### Finding the biaxial strain in the (010) plane that gives TiGaSb (Fdd2) a chosen volume per atom

The question here is at which biaxial strain in the (010) plane the volume per atom of TiGaSb (Fdd2) reaches 17.865 Å³, within 0.030 Å³. We answer it with LDA calculations in CP2K. The available settings are limited to 0, +0.8, +1.6 and +2.4 %.

Starting at 0 %, the result is 17.654 Å³.
Our current value is too low, and stretching a crystal usually gives it more volume. The search therefore moves to +1.6 %, which gives 18.092 Å³.
Drawing a straight line through the last two results, we expect the target near +0.77 %. We take the closest available setting, +0.8 %, and get 17.871 Å³.
The result is close enough to the target, so we are done after three runs.